Calculations with SevenNet-0, run in SevenNet, were used to find the share of In replaced by Al that brings the lattice parameter a of Ga3InN4 (Cm) to 11.875 Å, allowing a deviation of 0.020 Å. For this question the available runs cover 0, 33.3, 66.7 and 100 % only.

Starting at 33.3 %, the calculation gives 12.037 Å. The result is above what is sought. To learn which way the setting should change, a second calculation is done at 0 %, which gives 12.199 Å. A straight line through the last two runs reaches the target at about 67 %. The nearest available setting is 66.7 %, which gives 11.884 Å. With this the result falls inside the tolerance, so no further runs are needed.